# Searching crystals that contain magnesium for a given refractive index

The task is to find, among 13 crystals that contain magnesium, a crystal whose refractive index is 1.978 within 0.030. I run PBE in VASP for one candidate after another.

For each candidate, the band gap is known from earlier work, and I collect the values in the following table.

```
candidate          structure  band gap (eV)
MgAgF3      cubic perovskite            2.1
Mg2Se3C2O3                C2            2.1
MgS                 wurtzite            3.4
Mg4Te3Se                P3m1            1.9
MgMoPb2O6               I4/m            1.5
Mg2SiSnO6                 R3            3.4
MgCdS2                  R-3m            1.4
LiMg6GaO8             P4/mmm            2.4
MgZrO3                   R3c            4.7
MgZnCd2S4                I-4            1.8
MgTiO3                   R-3            3.6
MgCdPb2O4                 Pm            2.0
MgSiP2                 I-42d            1.4
```

To pick candidates, I rely on what earlier results show for crystals that contain magnesium: those with a larger band gap mostly have a lower refractive index.

I begin the search with MgCdS2 and obtain 2.624. Since the value is too high, I move to MgS, whose band gap is larger at 3.4 eV. The result is 2.004. This is the crystal I was looking for, so the search ends after two runs.